Screening crystals that contain gallium by effective electron mass

One at a time, candidates from 11 crystals that contain gallium are calculated with PBE in CP2K until one shows an effective electron mass of 0.196 mₑ, within 0.020 mₑ. Before these calculations, the structures were relaxed with LDA. For each candidate the band gap is already known from earlier work of this kind and appears in the table that follows.

```json
[
  {"candidate": "GaInS3 (Cm)", "band gap (eV)": 1.04},
  {"candidate": "Li3AlGa2O6 (C2/m)", "band gap (eV)": 4.77},
  {"candidate": "ZnAlGaO4 (R3m)", "band gap (eV)": 2.06},
  {"candidate": "YScGaN3 (P3m1)", "band gap (eV)": 0.76},
  {"candidate": "AlGaInN3 (P2_1)", "band gap (eV)": 1.88},
  {"candidate": "GaIn5P6 (Pm)", "band gap (eV)": 0.78},
  {"candidate": "GaInSe3 (Cm)", "band gap (eV)": 0.43},
  {"candidate": "AlGa2InAs4 (Cm)", "band gap (eV)": 0.62},
  {"candidate": "Zn2AlGa2InO8 (Pm)", "band gap (eV)": 1.63},
  {"candidate": "Sc5GaN6 (P-62m)", "band gap (eV)": 0.79},
  {"candidate": "Y3GaInN5 (R3m)", "band gap (eV)": 1.26}
]
```

For crystals that contain gallium, previous results indicate that the effective electron mass is mostly larger where the band gap is larger. The search uses this to select candidates.

For Y3GaInN5, the first candidate, the calculated effective electron mass is 0.427 mₑ.

Too high a result calls for a smaller band gap. The choice falls on GaInSe3, whose band gap is 0.43 eV, and it gives 0.176 mₑ.

This crystal is therefore the one sought, and the search ends.